Task: find which of 9 films that contain germanium has an ionisation energy of 4.602 eV, within 0.100 eV. Ionisation energy is calculated one candidate at a time with WC in SIESTA. All structures had been relaxed with PBEsol before these calculations. The candidates and their band gaps, from earlier calculations:

```
candidate	crystal structure	film	band gap (eV)
MgGeO3(100)	C2/m	21.3 Å	1.929
SiGe2Sn(11-20)	P3m1	8.2 Å, H-capped	1.371
SnGeSiC(11-20)	R3m	3.7 Å	0.823
ZrPtGe(110)	half-Heusler	10.8 Å	0.161
Ge5Sn(010)	Imm2	18.5 Å, H-capped	0.199
Li4SiGeO6(010)	Cm	14.2 Å	4.149
HfGeO4(001)	P2/c	9.9 Å	2.532
Si4GeSn(010)	Cm	4.0 Å, H-capped	2.009
SiGeO4(110)	C222_1	5.0 Å	4.175
```

Earlier results for films that contain germanium mostly pair a larger band gap with a higher ionisation energy. The next candidate is chosen on that basis.

1. Starting with Si4GeSn(010), the calculated ionisation energy is 4.981 eV.
2. SiGe2Sn(11-20) follows, chosen for its smaller band gap of 1.371 eV. Result: 4.593 eV.

The result lies within the tolerance, so the search stops at this crystal.